**Screening films that contain nitrogen for a target ionisation energy**

Which of 12 films that contain nitrogen has an ionisation energy of 5.87 eV, within 0.06 eV? The ionisation energy is calculated for one candidate at a time with PBE+D3 in CP2K 2026.2. All structures used here had previously been relaxed with PBEsol. The table below lists the band gap of every candidate, taken from earlier calculations.

| candidate | crystal structure | film | band gap (eV) |
|---|---|---|---|
| GaAlN2(010) | Cm | 4.7 Å | 1.699 |
| Cd2Ge2As3N(110) | – | 8 Å, N at the surface | 0.564 |
| Ge3N4(0001) | P6_3/m | 6.2 Å | 1.191 |
| Si2N2O(010) | – | 8 Å, N at the surface | 3.034 |
| Al2PN(11-20) | R3m | 5.2 Å | 0.848 |
| InAlN2(010) | Pna2_1 | 6.6 Å | 1.344 |
| AlB2PN2(100) | Imm2 | 5.1 Å | 0.631 |
| Mg2SiSnN4(100) | I-4 | 11.8 Å | 0.215 |
| Si6As2N4O3(010) | – | 8 Å, As at the surface | 0.778 |
| Al2GaIn3N6(010) | Cm | 5.0 Å | 0.610 |
| Al5GaN6(10-10) | P31m | 14.1 Å | 2.977 |
| MgSiN2(100) | Pna2_1 | 5.3 Å | 2.433 |

The choice is guided by a trend seen in earlier results for films that contain nitrogen: those with a larger band gap mostly show a higher ionisation energy.

Starting with AlB2PN2(100), the ionisation energy comes out at 5.17 eV. That is too low, so a crystal with a larger band gap comes next: GaAlN2(010), whose band gap is 1.699 eV. It gives 5.46 eV. The result is below the target. The next candidate, MgSiN2(100), has a larger band gap of 2.433 eV and gives 4.92 eV. The result for MgSiN2(100) moved away from the target, against the rule of thumb, so the band gap is not all that counts. The search continues. Since the value is too low, the search turns to a larger band gap, choosing Si2N2O(010) (3.034 eV). It gives 6.57 eV. A straight line through the last two results puts the target at a band gap of about 2.779 eV. Among the crystals left, Al5GaN6(10-10) comes nearest, at 2.977 eV, and gives 5.88 eV. With this result the target is met, and the search among the crystals is complete.